The task: find, among 11 crystals that contain germanium, a crystal whose volume per atom comes within 0.500 Å³ of 13.045 Å³. SevenNet 0.13.0 computes one candidate after the other with SevenNet-l3i5.

We already know the mean atomic mass for all candidates. Here are the values.

| candidate | mean atomic mass (u) |
|---|---|
| Si2GeN4 (Imma) | 26.4 |
| ZrHfTiGeO8 (P2) | 43.2 |
| GeSn2S3 (P-3m1) | 67.7 |
| Si3GeSnC3 (P3m1) | 39.0 |
| ZrGe2SnO6 (P4/mmm) | 45.1 |
| Ni4SiGe (P-6m2) | 55.9 |
| Mg4Zr2SiGeN8 (P1) | 30.8 |
| SrSc2HfGe2 (I4mm) | 83.5 |
| Si5Ge3 (Amm2) | 44.8 |
| ZrGeTe4 (Cmc2_1) | 112.4 |
| W3MoSi6Ge2 (C2/m) | 80.1 |

Earlier data on crystals that contain germanium suggest that the mean atomic mass and the volume per atom rise together: a higher mean atomic mass mostly comes with a larger volume per atom. The choice of candidates follows this.

The search starts with ZrGeTe4. Its volume per atom is 32.035 Å³. That is too high, so we pick a crystal with a lower mean atomic mass: Si3GeSnC3, with 39.0 u. It gives 14.274 Å³. A linear estimate places the target at a mean atomic mass of about 33.9 u. The candidate nearest to that is Mg4Zr2SiGeN8, at 30.8 u, and it gives 13.138 Å³. This crystal fits the target, and the search finishes after three runs.